The question is which of 10 crystals that contain indium has a minimum direct gap of 0.652 eV, within 0.100 eV. We calculate the minimum direct gap one candidate at a time, with PBE in the unnamed plane-wave code. For each candidate the formation energy is known from earlier calculations, and the values are as follows.

```
candidate   structure  formation energy (eV/atom)
Ga5In3N8         P3m1                      -0.161
GaInN2         P4/nmm                       0.247
GaInB2N4         P3m1                      -0.051
ScInSiGeO7         P1                      -2.363
GaInAsP         P-4m2                      -0.284
Al2GaInSb4      P-4m2                      -0.149
CuInS2       P6_3/mmc                      -0.392
AlInO3           R-3c                      -2.165
ScInSi2O7          C2                      -2.685
AlInAs2         P-4m2                      -0.351
```

We are guided by earlier results for crystals that contain indium, in which those with a higher formation energy mostly show a smaller minimum direct gap.

Our first choice is AlInO3. The result is 2.009 eV.

Since the value is too high, we pick a candidate with a higher formation energy. That is AlInAs2, at -0.351 eV/atom, which yields 0.483 eV.

If we draw a straight line through the last two results, the target falls at a formation energy of roughly -0.552 eV/atom. The closest candidate left is CuInS2, at -0.392 eV/atom, which yields 0.952 eV.

Let us take stock. The results so far, read together with the guiding rule, place the wanted formation energy between -0.392 eV/atom and -0.351 eV/atom, with 0.652 eV as the aim. No candidate we have not yet tried falls inside that window, so the search stops here. The nearest we came was 0.483 eV, for AlInAs2.